Using VASP with PBEsol, a series of runs is made to locate the strain along [010] under uniaxial stress at which the density of Zr2V3W4Mo (Cmm2) matches 12.332 g/cm³ to within 0.007 g/cm³. Calculations can be run only at the following settings: 0, +1, +2 and +3 %.

Starting at +2 % yields 12.243 g/cm³.

The value so far is too low. Since stretching a crystal usually lowers its density, the next setting lies on the side this indicates, and 0 % gives 12.335 g/cm³. This is within tolerance of the target, so the search ends here.